The aim is to find the pressure at which Sc2SeO2 (I4/mmm) has a band gap of 1.15 eV, to within 0.01 eV. Calculations use PBEsol in the unnamed code. The choice of setting is limited to 0, 5, 10 and 15 GPa.

The search begins at 15 GPa, which gives 1.28 eV. The search started at an end of the range. That result is too high. The remaining settings all lie on one side. We run 5 GPa next and obtain 1.20 eV. A linear estimate from the last two runs puts the target near -1.2 GPa. We run at 0 GPa, the closest setting, and get 1.15 eV. The result meets the target of 1.15 eV within the tolerance. The search ends after three runs.